### Determination of the isotropic strain at which AlRu (CsCl type) attains a prescribed shortest interatomic distance

Calculations with LDA, performed with the unnamed plane-wave code, are used to establish at which isotropic strain the shortest interatomic distance of AlRu (CsCl type) comes to 2.511 Å within 0.005 Å. The settings open to calculation are restricted to -3, -2.5, -2, -1.5, -1, -0.5, 0, +0.5, +1, +1.5, +2, +2.5 and +3 %.

The search is begun at 0 %, where 2.559 Å is obtained.

Because the current result is too high and stretching the lattice lengthens the bonds, the search proceeds to -1.5 %. The value found there is 2.520 Å.

From a straight line through the two most recent results, the target is expected at about -1.85 %. At -2 %, the closest setting available, 2.508 Å is obtained.

With this result the target of 2.511 Å is reached within the tolerance, and the search is ended.

The runs described above are listed in the table below in the order in which they were carried out.

```json
[
  {"strain (%)": 0, "shortest distance (Å)": 2.559},
  {"strain (%)": -1.5, "shortest distance (Å)": 2.520},
  {"strain (%)": -2, "shortest distance (Å)": 2.508}
]
```